We search 10 crystals of space group Pnma for one with a density of 3.06 g/cm³ to within 0.30 g/cm³, running MACE-MPA-0 calculations in MACE one candidate at a time.

We already have the mean atomic mass for all candidates, as listed below.

| candidate | mean atomic mass (u) |
|---|---|
| TlSbS3 | 84 |
| TiTaSi | 86 |
| NaMgF3 | 21 |
| MnAsS | 54 |
| Co2Si | 49 |
| Li3PO4 | 14 |
| HfTaSi | 129 |
| ZrTaSi | 100 |
| LaScO3 | 46 |
| PdGe | 90 |

For crystals of space group Pnma, earlier results suggest a simple guide: a higher mean atomic mass usually comes with a higher density. The search begins with MnAsS, which gives 4.31 g/cm³. Since the result is above the target, we pick a crystal with a lower mean atomic mass, namely LaScO3 (46 u). It gives 5.69 g/cm³. This time the rule of thumb fails: LaScO3 takes us further from the target, which shows that the mean atomic mass alone does not decide the outcome. We continue. We need to come down, so we try a lower mean atomic mass: Li3PO4 at 14 u, which gives 2.33 g/cm³. From a straight line through the last two points, the target should sit at a mean atomic mass of about 21 u. NaMgF3, at 21 u, is the closest one left and gives 2.93 g/cm³. That meets the target of 3.06 g/cm³, and this crystal is the one we were after.